The aim was a density of 5.592 g/cm³ for InP (zinc blende), within 0.040 g/cm³, by varying the share of P replaced by As. Calculations used PET-OMAD-S in UPET 0.3.1. Only 0, 25, 50, 75 and 100 % are available as settings for the runs.

Starting at 50 %, we obtain 5.201 g/cm³. The value falls short of the target. A second run at 25 % gives 4.989 g/cm³.

A straight line through the last two runs points to about 96 %. The run at 100 %, the nearest setting, gives 5.572 g/cm³. This meets the target within the tolerance. The search required three runs.